## Finding the pressure that gives HfSiO4 (Cmmm) a chosen lattice parameter b

The question is which pressure brings the lattice parameter b of HfSiO4 (Cmmm) to 6.458 Å, within 0.002 Å. Calculations with PBEsol in VASP answer it. The set of possible settings is limited to 0, 1.5, 3 and 4.5 GPa.

First setting: 0 GPa. Result: 6.501 Å. So far the result is too high. Since pressure usually shortens the lattice parameters, the next setting is 3 GPa. It gave 6.472 Å. The linear estimate from the last two runs is about 4.4 GPa. The closest setting on offer is 4.5 GPa. The result is 6.459 Å. The value falls inside the tolerance. The search took three runs in all.